# Which of the crystals of two elements has the required bulk modulus

Using PET-OMat-S in UPET, we calculate the bulk modulus of 16 crystals of two elements one by one until we find a value within 5.00 GPa of 158.91 GPa. For each candidate we already have the volume per atom from previous calculations, as listed here:

```
candidate	volume per atom (Å³)
GaCo (CsCl type)	12.0
Co7Cu (Cmm2)	10.9
NaNi2 (cubic Laves)	14.1
Ge9C (Imm2)	21.1
MnF2 (P4_2/mnm)	13.8
Au2Pb (cubic Laves)	22.2
Co7Ir (Fmmm)	11.4
TaZn2 (Cmmm)	15.6
CoCu3 (P6_3/mmc)	11.6
Si2Sn3 (R3m)	29.6
NaCl (rock salt)	23.1
InAs (Pmmn)	23.4
IrW (Pmma)	15.2
AuPd (P4/mmm)	16.6
HgS (P6_3mc)	27.0
LuCu5 (P6/mmm)	14.5
```

We rely on a trend seen earlier for crystals of two elements: where the volume per atom is larger, the bulk modulus is mostly lower. This helps decide which candidate comes next. Run 1: HgS, giving 47.75 GPa. The result falls short, so we pick AuPd, with a smaller volume per atom of 16.6 Å³. Its result is 149.25 GPa. According to a straight line through the two most recent results, the target corresponds to a volume per atom of about 15.6 Å³. The candidate closest to this value is TaZn2, with 15.6 Å³, and it produces 128.66 GPa. With TaZn2, the value moved further from the target, which the rule of thumb did not predict. Volume per atom alone is not enough, so we keep searching. To bring the value up toward the target, we try a smaller volume per atom. MnF2, at 13.8 Å³, gives 81.42 GPa. MnF2 went the wrong way, contrary to the rule of thumb. Clearly the volume per atom does not decide everything here, and we carry on. Since the value is too low, the next choice is Co7Cu, whose volume per atom of 10.9 Å³ is smaller. It yields 175.87 GPa. The last two results, joined by a straight line, indicate a volume per atom of about 11.4 Å³. The next candidate is therefore Co7Ir, whose volume per atom of 11.4 Å³ is closest, and the calculation gives 162.05 GPa. This is close enough to the target, and the search among the candidates ends here after six runs.